At what strain along [100] under uniaxial stress does the uniaxial stress of YScTa2O8 (P2) reach -2.104 GPa within 0.300 GPa? Runs with LDA in VASP 6.6.1 settle this. Calculations are available only at -1.5, -0.75, +0.75 and +1.5 %, so the answer must be chosen from these settings.

The first run, at +1.5 %, gives 2.974 GPa. Because more stretching needs more tensile stress, a value that is too high calls for a move to +0.75 %. That setting gives 1.323 GPa. From a linear estimate based on the last two runs, the target should lie near -0.81 %. The run at -0.75 %, the nearest available setting, gives -1.086 GPa. A linear estimate from the last two results puts the target at about -1.38 %, so the run is made at -1.5 %, the closest setting available, and gives -2.080 GPa. This agrees with the target of -2.104 GPa within the tolerance, so the search ends after four runs.